Among 8 crystals of two elements, the aim is to find a crystal with a minimum direct gap of 2.20 eV, within 0.20 eV. Each candidate is calculated in turn, using PBEsol in GPAW 26.7.0. A prior relaxation with r2SCAN provided the crystal structures on which these calculations are based.

For all candidates the mean atomic mass is known in advance, as the following table shows.

```json
[
  {"candidate": "TiO2 (Pbca)", "mean atomic mass (u)": 26.6},
  {"candidate": "Si7Ge (Amm2)", "mean atomic mass (u)": 33.7},
  {"candidate": "K3P (P6_3/mmc)", "mean atomic mass (u)": 37.1},
  {"candidate": "MgO (rock salt)", "mean atomic mass (u)": 20.2},
  {"candidate": "AlN (rock salt)", "mean atomic mass (u)": 20.5},
  {"candidate": "MgC2 (rutile)", "mean atomic mass (u)": 16.1},
  {"candidate": "AlN (wurtzite)", "mean atomic mass (u)": 20.5},
  {"candidate": "Ta2O5 (Cmmm)", "mean atomic mass (u)": 63.1}
]
```

The choice is guided by earlier results for crystals of two elements, where the minimum direct gap is mostly smaller when the mean atomic mass is higher.

The first calculation, for AlN (wurtzite), yields 4.13 eV. With the last result too high, K3P is chosen next for its higher mean atomic mass of 37.1 u. Its calculation gives 0.33 eV. Drawing a straight line through the two most recent results places the target near a mean atomic mass of 28.9 u. The nearest remaining crystal is TiO2, at 26.6 u, which yields 2.14 eV. This crystal satisfies the target within the tolerance, which ends the search after three runs.